Which of these 16 crystals that contain lanthanum has a density of 5.0 g/cm³, within 0.1 g/cm³? We calculate the density for one candidate at a time, using MACE-MPA-0 in MACE.

We already have the mean atomic mass for all candidates, as listed here:

```
candidate      structure  mean atomic mass (u)
La2MgTiO6         P2_1/c                 44.60
La2TiPtS6          Fm-3m                 71.31
LaTaPb2O6           C2/m                 83.03
NaLaZrHfO6           I-4                 52.76
LaMnCo              Imma                 84.26
LaSc2N3            P-3m1                 45.14
La2YTi3O9          P-3m1                 43.62
LaTiGe3         P6_3/mmc                 80.93
NaLaTi2O6          Fm-3m                 35.36
LaNiO3              R-3c                 49.12
LaY3Ta2Nb2O16         C2                 50.39
Ca2LaTaN4          I-4m2                 57.01
LaLu3Al4O12        Im-3m                 48.19
KLaRu2S6          P4/mmm                 57.25
LaNi5             P6/mmm                 72.06
NaLaTi2O6           Imm2                 35.36
```

Earlier results for crystals that contain lanthanum show that those with a higher mean atomic mass mostly have a higher density. We use this to guide our choice. For LaNi5, the first one we try, the density is 8.3 g/cm³. Since the result is too high, the next candidate should have a lower mean atomic mass. We take NaLaTi2O6 (Fm-3m) (35.36 u) and get 4.9 g/cm³. We have found our crystal, so the search is finished.